Goal: a density of 3.590 g/cm³ ± 0.010 g/cm³ for CsSnBrCl2 (P4/mmm), by varying the biaxial strain in the (001) plane. Calculations: r2SCAN, VASP 6.6.1. The available settings are 0, +1, +2 and +3 %, and no others.

Start at 0 %, which gives 3.677 g/cm³. Because stretching a crystal usually lowers its density, a value that is too high calls for +2 %. Result: 3.556 g/cm³.

A straight line through the last two runs reaches the target near +1.4 %. The nearest available setting, +1 %, gives 3.616 g/cm³. The target 3.590 g/cm³ lies between the results for +1 % and +2 %, but neither is within the tolerance. Closest is +1 %, with 3.616 g/cm³. A straight line between the two reaches the target at about +1.4 %.